Value of thickness of a film with (010) faces giving a required mean nearest-neighbour distance for FeCo (Cmmm)

The mean nearest-neighbour distance of FeCo (Cmmm) is to reach 2.4307 Å, within 0.0020 Å, by choice of the thickness of a film with (010) faces. Runs use PBE in VASP. Runs are possible only at the following settings: 4, 8.1, 12.1 and 16.2 Å.

Starting at 4 Å gives 2.3879 Å. The result of the first run, made at an end of the range, is too low. Only settings on one side are left, and 8.1 Å comes next, giving 2.4113 Å. The step moved toward the target but fell short. At 12.1 Å the result is 2.4256 Å. Right direction, too short a step. The next run, at 16.2 Å, gives 2.4308 Å. With 2.4308 Å, the run at 16.2 Å meets the target after four runs.